The biaxial strain in its plane that gives InSbTe3 (single layer) a chosen film height

At what biaxial strain in its plane does InSbTe3 (single layer) have a film height of 7.22 Å, within 0.02 Å? PBEsol runs in VASP are used to find out. At -2, -1, 0, +1 and +2 % a run is possible, and at no other setting.

At 0 %, the first result is 7.07 Å. Too low so far. With a single point the direction is unknown, so -1 % is tried next, giving 7.14 Å. By a linear estimate, the target lies near -2.1 %. The next run uses the nearest setting, -2 %, and returns 7.22 Å. Here the search ends, since the result is within the tolerance.